Biaxial strain in the (0001) plane and the minimum direct gap of LiI (wurtzite)

For LiI (wurtzite), the biaxial strain in the (0001) plane is sought that gives a minimum direct gap of 4.40 eV to within 0.01 eV. Each setting is evaluated with PBE in VASP. Because the runs were restricted to -1.2, 0, +1.2 and +2.4 %, intermediate settings are not considered here.

The first run, at 0 %, gives 4.38 eV. Too low a value after one run leaves the direction open, so +2.4 % is tried next and gives 4.22 eV. Because the last change led away from the target, the next setting, −1.2 %, lies on the other side. It gives 4.40 eV. The result is close enough to the target value of 4.40 eV, so the search ends after three runs.